We want to know at which biaxial strain in the (0001) plane the mean nearest-neighbour distance of Sb (R-3m) comes to 2.9459 Å, give or take 0.0010 Å. The calculations were done with SevenNet-0 in SevenNet. Keep in mind that we can run it at -2, -1, 0, +1 and +2 %, and at no other setting.

The first run, at 0 %, gave 2.9377 Å. Up to now the value is too low. It is known that stretching a crystal usually moves its atoms apart. Following that, the search moves on to +1 %, where the result is 2.9454 Å. That meets the target within the tolerance, so there was no need to go further. In all, the search used two runs.